The question is which of 12 crystals that contain hafnium has a density of states near the Fermi level of 0.37 states/eV per atom, to within 0.02 states/eV per atom. We answer it with PBE calculations in VASP 6.6.1, one candidate at a time. For each candidate, the volume per atom is known from earlier calculations and appears in the table below.

| candidate | structure | volume per atom (Å³) |
|---|---|---|
| Hf2Cu | I4/mmm | 18.8 |
| ZrHfVO6 | P3m1 | 10.4 |
| HfIn | CsCl type | 22.0 |
| HfTaVN3 | P3m1 | 10.4 |
| Hf2CO | R-3m | 12.3 |
| Hf2CoNi2Si4 | Imm2 | 15.6 |
| HfTaMoC3 | P3m1 | 11.3 |
| HfCrN2 | P-3m1 | 10.7 |
| ZrHfTaN3 | P3m1 | 11.5 |
| Hf2Ti3C2N3 | I4/mmm | 10.9 |
| HfTaO4 | Cmmm | 12.4 |
| HfTi2V2Si3 | Pm | 15.0 |

In earlier results for crystals that contain hafnium, the density of states near the Fermi level is mostly higher where the volume per atom is larger. This guides which candidate we examine next. The first candidate, Hf2Cu, gives 0.50 states/eV per atom. This is too high, so we turn to a crystal with a smaller volume per atom: Hf2CoNi2Si4, with 15.6 Å³, gives 0.68 states/eV per atom. The calculation for Hf2CoNi2Si4 runs against the rule of thumb and moves away from the target, so factors besides volume per atom play a role. We continue. Since the result is too high, the next candidate has a smaller volume per atom. For ZrHfTaN3 (11.5 Å³), we obtain 0.37 states/eV per atom. This crystal meets the requirement, and no further candidates need checking.